## Screening crystals that contain aluminium by formation energy

We search 10 crystals that contain aluminium for a formation energy of -1.671 eV/atom within 0.060 eV/atom, computing one candidate at a time with r2SCAN in the unnamed plane-wave code. The table below lists the volume per atom of each candidate, taken from earlier calculations.

| candidate | volume per atom (Å³) |
|---|---|
| Al3GaAsP3 (Pmm2) | 21.0 |
| Al2GaCd3Sb3Te3 (Cm) | 32.0 |
| Zr3Al3Cu2Pt (P-62m) | 16.9 |
| Al2CoCu (Cmme) | 12.1 |
| AlIn2BP4 (Cm) | 20.5 |
| AlInO3 (R3) | 10.8 |
| Mg2AlTl (F-43m) | 22.3 |
| Al3Ni2Ru (P-3m1) | 12.3 |
| ZnAlNO (Pmc2_1) | 11.0 |
| AlIn2SbN4 (I-4) | 14.9 |

Earlier results for crystals that contain aluminium show that a larger volume per atom mostly goes with a higher formation energy. We use this to choose the next candidate.

The search begins with Mg2AlTl. The calculation yields a formation energy of 0.177 eV/atom.

The result lies above the target. You move to a smaller volume per atom and pick AlInO3 (10.8 Å³), which yields -2.427 eV/atom.

A straight line through the two latest results reaches the target at a volume per atom of about 14.1 Å³. The best match left is AlIn2SbN4 (14.9 Å³), and it yields -0.096 eV/atom.

A straight line through the last two results puts the target at a volume per atom of about 12.1 Å³. Of the candidates left, Al2CoCu comes nearest with 12.1 Å³, and it gives -0.364 eV/atom.

Since the value exceeds the target, ZnAlNO comes next, with a smaller volume per atom of 11.0 Å³. It gives -1.694 eV/atom.

The value is close enough to -1.671 eV/atom, so this crystal is the answer.